Using FLEUR MaX-R8.1 with PBEsol, the density of states near the Fermi level is calculated for candidates from 13 crystals that contain molybdenum, one at a time, until one reaches 0.34 states/eV per atom within 0.04 states/eV per atom. The crystal structures were relaxed beforehand with PBE, a different method from the one used for the values here.

The table below lists the known mean atomic mass of each candidate.

```
candidate           mean atomic mass (u)
TaMo3C4 (Pm-3m)                    64.61
WMo (Cmme)                        139.90
La2FeMoSi2 (P-4m2)                 80.96
Na2ReMoO6 (R-3)                    42.41
TiRe2Mo (Heusler)                 129.06
TaNbMo2P4 (P3m1)                   73.71
La2FeMoPb2 (P-4m2)                140.67
Ba2CoMoO6 (Fm-3m)                  52.55
VMoSi4 (Cmmm)                      43.21
Zr2MoN3 (P-3m1)                    53.40
RuMo4 (I4/mmm)                     96.97
Nb3MoN4 (P-6m2)                    53.84
W3Mo2 (C2/m)                      148.68
```

In earlier work on crystals that contain molybdenum, those with a higher mean atomic mass were mostly found to have a higher density of states near the Fermi level. Candidates are picked with this in mind.

Na2ReMoO6 is taken first, and its density of states near the Fermi level is 0.27 states/eV per atom.

With the value below the target, a candidate with a higher mean atomic mass is needed, and Ba2CoMoO6 (52.55 u) gives 0.46 states/eV per atom.

Drawing a straight line through the two latest results gives a mean atomic mass of about 46.15 u. VMoSi4, with 43.21 u, is the nearest of those remaining and gives 0.36 states/eV per atom.

The result is within tolerance of the target, which identifies this as the crystal sought.